### Steering AlGaBi2 (P3m1) towards a target ionisation energy through the thickness of a film with (11-20) faces

The aim here is to find the thickness of a film with (11-20) faces at which AlGaBi2 (P3m1) has an ionisation energy of 4.9 eV, give or take 0.1 eV, using calculations with r2SCAN in the unnamed code. The choice is limited, as the calculations can be carried out only at 4.5, 6.7, 8.9 and 11.2 Å.

A first calculation at 11.2 Å comes out at 4.5 eV.
The search began at an extreme setting, and the result came out too low. That leaves settings on one side only. Trying 8.9 Å next gives 4.6 eV.
Since the last step helped but did not reach the target, the following run is further along, at 6.7 Å, with a result of 4.7 eV.
The change was in the right direction, though too small. Pushing on to 4.5 Å gives 4.9 eV.
This falls within the tolerance of the target, and the search ends after four runs.